**Finding the biaxial strain in the (001) plane that gives K2PtBr4 (P4/mmm) a target strain normal to the plane**

We want to find the biaxial strain in the (001) plane at which K2PtBr4 (P4/mmm) has a strain normal to the plane of 0.414 %, to within 0.100 %, using PET-MAD-S 1.6 in UPET 0.3.1. Runs are only possible at the following settings: -2, -1, +1 and +2 %.

Starting from +1 %, the result is -0.495 %.

Our current value is too low. Physics points the way here: a crystal that is stretched in a plane usually gets thinner across it. Following that, we moved to -1 % and obtained 0.479 %.

This lies within the tolerance of the target, so the search ends here, after two runs.